The question now is at which pressure the lattice parameter c of KYS2 (R-3m) reaches 21.17 Å, to within 0.04 Å. I answer it with PET-OMat-S+D3(BJ) calculations in UPET. Runs are possible at 0, 2, 4 and 6 GPa, and at no other settings.

At 0 GPa I obtain 21.77 Å. So far the result is too high, and I know that pressure usually shortens the lattice parameters. That points me to 2 GPa. It gives 21.43 Å. From a straight line through the two latest points I estimate about 3.5 GPa. So I run at 4 GPa, the nearest setting available, and find 21.16 Å. That is within the tolerance, so I stop here.